The biaxial strain in the (001) plane at which Ta6CN2 (C2/m) reaches the strain normal to the plane I was after

My question here is simple: what biaxial strain in the (001) plane brings the strain normal to the plane of Ta6CN2 (C2/m) to 2.8 %, give or take 0.3 %? To find out, I ran PET-OMat-S calculations in UPET. Only the following settings could be computed: -2.4, -1.2, +1.2 and +2.4 %.

I started at +1.2 % and got -1.6 %. So far the value was too low. It is well established that a crystal that is stretched in a plane usually gets thinner across it, so the next setting to try was -2.4 %, and it gave 2.8 %. This is within the tolerance, so the search is over.